Problem: at which strain along [11-20] under uniaxial stress does the volume per atom of BN (wurtzite) reach 5.78 Å³, to within 0.01 Å³? We answer this with PBE+D3 calculations in CP2K. Keep in mind that calculations are available only at -3, -2, -1 and 0 %, so the answer has to be one of these settings.

Starting at −2 %, we find 5.83 Å³.

So far the result is too high. Recall that stretching a crystal usually gives it more volume. Following that, we try −3 % next and obtain 5.78 Å³.

This is within the tolerance, so the search stops here.